# Solution: choosing the pressure that gives CuBiS2 (P3m1) its wanted Fermi velocity

Problem: at which pressure does the Fermi velocity of CuBiS2 (P3m1) reach 3.918 ×10⁵ m/s, within 0.030 ×10⁵ m/s? Calculations with PBE in GPAW answer this. The crystal structures were relaxed beforehand with another method, PBEsol. The setting must be one of 0, 2, 4 and 6 GPa, as no other runs are possible.

To begin, 0 GPa is tried, giving 3.849 ×10⁵ m/s.

Result of the first run: too low, at an extreme setting. That leaves the settings on one side only. Next: 2 GPa, which gives 4.012 ×10⁵ m/s.

The target of 3.918 ×10⁵ m/s lies between the results for 0 GPa and 2 GPa, which are neighbouring settings, but neither result is within the tolerance. The closest is 0 GPa, with 3.849 ×10⁵ m/s. A straight line between the two results reaches the target at about 0.8 GPa.